In this protocol the pressure is varied until the mean nearest-neighbour distance of TaNi2 (I4/mmm), calculated with PET-OMAD-S in UPET, matches 2.5436 Å within 0.0020 Å. Only the settings 0, 3, 6 and 9 GPa are admissible in the runs, which means that the search proceeds over these values alone.

A first calculation at 0 GPa gives a value of 2.5686 Å. As the current result is too high and pressure usually brings the atoms closer together, the search continues on the side this indicates, with 6 GPa. That run gives 2.5445 Å. With this value inside the tolerance, the search is complete after two runs.